Crystals that contain platinum screened by density of states near the Fermi level

Calculations with PBE+SOC in VASP 6.6.1 were made for one candidate after another, to find among 10 crystals that contain platinum one with a density of states near the Fermi level of 0.7 states/eV per atom within 0.1 states/eV per atom. Before these calculations, all structures had been relaxed using PBEsol. The table below gave the known mean atomic mass of each candidate.

| candidate | mean atomic mass (u) |
|---|---|
| InCdPtPb (F-43m) | 157.38 |
| AgPt (I4_1/amd) | 151.48 |
| Pt3IrSi4 (Pm) | 111.22 |
| PdPtSiGe (Pmn2_1) | 100.55 |
| PtRh (I4_1/amd) | 149.00 |
| CuPt (I4_1/amd) | 129.31 |
| HfPtRuSi2 (I-4m2) | 106.16 |
| ZrPtRuSi2 (I-4m2) | 88.71 |
| AlPt (I4_1/amd) | 111.03 |
| Al4Pt3Ir (Pm) | 110.67 |

In earlier results for crystals that contain platinum, those with a higher mean atomic mass had mostly shown a higher density of states near the Fermi level. The candidates were selected on this basis.

1. Calculation began with HfPtRuSi2, whose density of states near the Fermi level came out at 0.4 states/eV per atom.
2. A result that low called for a higher mean atomic mass. The next candidate, CuPt, with a mean atomic mass of 129.31 u, gave 0.7 states/eV per atom.

This crystal was the one sought, and no further candidates were examined.